The aim of this search is the biaxial strain in the (001) plane that brings the band gap of AlGaIn2N4 (Cm) to 0.77 eV within 0.01 eV. All runs use PBEsol in Quantum ESPRESSO. My runs are restricted to 0, +0.8, +1.6 and +2.4 %.

I started at 0 %, which gives 0.82 eV. Since the first value, taken at one end of the available settings, was too high, the remaining candidates all lie on a single side. Next comes +0.8 %, and it gives 0.76 eV. That is close enough to the target of 0.77 eV, and the search ends here.